At which share of Ge replaced by Si does NiPd3Pt2Ge3 (Pm) have a lattice parameter a of 6.37 Å, to within 0.01 Å? We address this with PBEsol calculations in VASP. Only the settings 0, 33.3, 66.7 and 100 % were available for the runs.

Run one is at 0 %, with a result of 6.47 Å. Since the first setting lies at one end of the range, a result that is too high leaves only one side open. The search moves to 33.3 %. This run gives 6.41 Å. The last two runs suggest, on a straight line, a setting of about 56 %. The closest available choice is 66.7 %, which gives 6.38 Å. The tolerance is met, and the search stops after three runs.

The following table repeats each run from the text above in sequence.

```
share replaced (%)  a (Å)
0                    6.47
33.3                 6.41
66.7                 6.38
```